The question here is at which strain along [001] under uniaxial stress the uniaxial stress of BaLiGaP2 (I-4m2) reaches −1.291 GPa, within 0.100 GPa. Calculations with MACE-MPA-0 in MACE are used to answer it. Calculations are available only at the following settings: -2, -1, +1 and +2 %.

We begin at +1 % and obtain 0.678 GPa.

With the result too high, we can rely on a simple physical fact: more stretching needs more tensile stress. The setting that this suggests next is −2 %, and it gives −1.238 GPa.

Since this agrees with −1.291 GPa within the tolerance, the search is complete after two runs.